Calculations with LDA in CP2K are carried out at several values of the pressure until the band gap of H5C9SClO (P-1) lies within 0.01 eV of 1.09 eV. All structures used here had first been relaxed with r2SCAN+D3(BJ). Runs can be performed only at 0, 1.5, 3 and 4.5 GPa.

The first calculation, at 0 GPa, yields 1.24 eV. At the extreme setting used first, the value was too high. This leaves only the settings on one side to be tried. The run at 3 GPa gives 1.09 eV. That result lies within the tolerance, and the search is complete.